Among 10 zinc-doped crystals, one with a substitution energy of 1.11 eV, within 0.07 eV, is sought. Each candidate gets its own LDA calculation in the unnamed code. From earlier calculations, distance to the site's neighbours for each candidate is as follows.

| candidate | crystal structure | defect | mean distance to neighbours (Å) |
|---|---|---|---|
| Mg2TaPt3 | P4/mmm | Zn-doped, cell of 24 atoms | 2.746 |
| Al2GaP3 | P3m1 | Zn-doped, cell of 24 atoms | 2.327 |
| La2Mn3AuSi4 | P-4m2 | Zn-doped, cell of 30 atoms | 2.431 |
| Ti2Ga | P6_3/mmc | Zn-doped, cell of 36 atoms | 2.754 |
| GaInAs2 | P3m1 | Zn-doped, cell of 32 atoms | 2.397 |
| Al2Ga4PN5 | P3m1 | Zn-doped, cell of 48 atoms | 2.019 |
| NiPtSi2 | Pmn2_1 | Zn-doped, cell of 32 atoms | 2.630 |
| ScAlGaInO6 | R3 | Zn-doped, cell of 40 atoms | 2.040 |
| TiTaAl2 | C2/m | Zn-doped, cell of 36 atoms | 2.795 |
| Sc2InN3 | P-3m1 | Zn-doped, +3% biaxial strain in the (0001) plane, cell of 24 atoms | 2.304 |

The choice follows earlier results for zinc-doped crystals: those with a larger distance to the site's neighbours mostly have a lower substitution energy. The search begins with Zn-doped GaInAs2, whose substitution energy is 0.16 eV. To raise the result, the next crystal has a smaller distance to the site's neighbours: Zn-doped Sc2InN3, at 2.304 Å. Its calculation gives 1.15 eV. The search ends here, with this crystal as the answer.